At which share of Ni replaced by Rh does the lattice parameter c of YNi5 (P6/mmm) reach 3.959 Å, within 0.020 Å? We answered this with calculations using PBE in CP2K. Calculations are available only at 0, 60, 80 and 100 %, so the answer is limited to these settings.

The search began at 100 %, where the value is 4.339 Å. With the first run at an extreme setting giving too high a value, there was only one way to go, and 60 % was run next, giving 4.240 Å. The last step helped but did not go far enough, so 0 %, further along, came next and gave 3.972 Å. That settles it: 0 % gives 3.972 Å, which meets the target.